# A search among crystals with the Heusler structure for a chosen bulk modulus

The task is to find, among 11 crystals with the Heusler structure, one with a bulk modulus of 196.2 GPa, within 3.0 GPa. Candidates are calculated one after another with PET-OMAD-S in UPET.

The volume per atom of each candidate is known from earlier calculations and is listed in the table below.

```
candidate  volume per atom (Å³)
LiGa2Pt                  14.081
ScGaCu2                  14.182
TiNi2Sn                  13.760
Li2MgTl                  18.546
YCu2Sn                   17.470
Cd2AgAu                  18.145
LiGa2Ru                  13.377
ZrAlNi2                  13.871
TiInAg2                  17.496
TaGaNi2                  12.869
YPd2Pb                   19.479
```

Earlier results for crystals with the Heusler structure show that those with a larger volume per atom mostly have a lower bulk modulus, and we use this to guide the choice.

Cd2AgAu is the first candidate. Its result is 100.0 GPa.

The value is too low. TaGaNi2, whose volume per atom is smaller at 12.869 Å³, comes next and gives 197.6 GPa.

This matches the target of 196.2 GPa within the tolerance, so this crystal is the one we were looking for, found after two runs.